**Finding the pressure at which Si5Ge3 (Cmm2) reaches a target mean nearest-neighbour distance**

At which pressure the mean nearest-neighbour distance of Si5Ge3 (Cmm2) comes to 2.44 Å, within 0.01 Å, is settled here by calculations with GFN1-xTB in tblite 0.8.0. Within this work, runs are possible at 0, 2, 4 and 6 GPa and at no other settings.

The first run, at 4 GPa, gives 2.40 Å. It is known that pressure usually brings the atoms closer together. With the present value too low, the next run therefore uses 2 GPa, which yields 2.42 Å. According to a linear estimate from the last two runs, the target lies near 0.0 GPa. The closest available setting, 0 GPa, gives 2.44 Å. The tolerance is satisfied at this point, which concludes the search.